At what biaxial strain in the (100) plane does the maximum zone-centre phonon frequency without LO shift of RuP2 (Pnnm) come to 503.9 cm⁻¹, within 3.0 cm⁻¹? The runs below, done with PBEsol in VASP, answer this. Keep in mind that we can run it at -3, -1.5, 0, +1.5 and +3 %, and at no other setting.

The first run was at 0 %, with a result of 509.5 cm⁻¹. This is above the target, but a single run doesn't show which way to move. A second run at -1.5 % gave 523.0 cm⁻¹. That went the wrong way. The next setting was +1.5 %, on the other side, and it gave 495.7 cm⁻¹. Neither 0 % nor +1.5 % gives a result within the tolerance, although they are neighbouring settings and 503.9 cm⁻¹ lies between their results. Of the two, 0 % comes closest, at 509.5 cm⁻¹. Drawing a straight line between the two results puts the target at about +0.6 %.

I have collected all of these runs in the table below, kept in the order in which they were made.

```
strain (%),"max. phonon at Γ, no LO shift (cm⁻¹)"
0,509.5
-1.5,523.0
1.5,495.7
```